## Finding a crystal with a given mean nearest-neighbour distance among crystals of space group Pm

The question here is which of 12 crystals of space group Pm has a mean nearest-neighbour distance of 2.545 Å, to within 0.010 Å. We calculate the mean nearest-neighbour distance for one candidate at a time with PBE+D3(BJ) in VASP 6.6.1.

For every candidate, the mean atomic mass is known in advance and is listed below.

<table>
<tr><th>candidate</th><th>mean atomic mass (u)</th></tr>
<tr><td>WMoTe2Se2</td><td>115</td></tr>
<tr><td>Nb4Se7S</td><td>80</td></tr>
<tr><td>Mo4TeSe2S5</td><td>69</td></tr>
<tr><td>Al8Te2Se5S</td><td>56</td></tr>
<tr><td>Ta3ReTe4S4</td><td>114</td></tr>
<tr><td>MoTeSe</td><td>101</td></tr>
<tr><td>Bi3SbTe4Se2</td><td>142</td></tr>
<tr><td>WMoSeS3</td><td>76</td></tr>
<tr><td>In2SeS</td><td>85</td></tr>
<tr><td>HfWMo2Te8</td><td>131</td></tr>
<tr><td>WMo3Te7S</td><td>116</td></tr>
<tr><td>LuTaSe2S2</td><td>96</td></tr>
</table>

In earlier work on crystals of space group Pm, the mean nearest-neighbour distance has generally been larger where the mean atomic mass is higher, so we pick candidates with that in mind.

1. The search begins with WMoSeS3, giving 2.422 Å.
2. Since the value is too low, a crystal with a higher mean atomic mass comes next. That is LuTaSe2S2, at 96 u, and it yields 2.523 Å.
3. The linear estimate from the last two results is a mean atomic mass of about 100 u. The closest remaining candidate is MoTeSe, at 101 u, which gives 2.618 Å.

We have stopped the search here. The closest value we found was 2.523 Å, for LuTaSe2S2, whereas the results to date and the guiding rule put the mean atomic mass of the wanted crystal between 96 u and 101 u. None of the candidates not yet tried lies within that window.